Question: which share of Se replaced by Te gives Zr2SeN2 (P6_3/mmc) a lattice parameter a of 3.694 Å, within 0.003 Å? It is answered by runs with r2SCAN in VASP. Only the following settings are available: 0, 25, 50, 75 and 100 %.

A first calculation at 100 % yields 3.706 Å. At the outermost setting the value was already too high. The remaining settings therefore all lie on one side, and 75 % comes next, giving 3.695 Å. Since this lies within the tolerance of the target value, no further runs are needed.